Tuning the lattice parameter b of TaVO5 (P2_1/m) by pressure

At which pressure does the lattice parameter b of TaVO5 (P2_1/m) come to 3.705 Å, within 0.002 Å? Calculations with r2SCAN in VASP 6.6.1 are used to answer this. Only the following settings can be computed: 0, 1.5, 3, 4.5 and 6 GPa.

At 0 GPa, the first calculation gives 3.722 Å. The last result is too high. Given that pressure usually shortens the lattice parameters, the search moves to 1.5 GPa. This setting yields 3.713 Å. Fitting a straight line to the last two results puts the target near 2.8 GPa. The run is made at 3 GPa, the nearest available setting, giving 3.704 Å. This meets the target within the tolerance. The search ends after three runs.